We looked for the biaxial strain in the (0001) plane at which the minimum optical phonon frequency of LiNbO3 (R3c) comes to 160.87 cm⁻¹, give or take 1.00 cm⁻¹. All runs were done with r2SCAN in the unnamed plane-wave code. Keep in mind that results exist only at -2, -1, 0, +1 and +2 %.

We start at -2 %, which gives 164.76 cm⁻¹. An extreme setting was tried first. The value there is too high. Only one direction is left open. Setting -1 % is run next. It yields 160.64 cm⁻¹. That result is within the tolerance, which ends the search.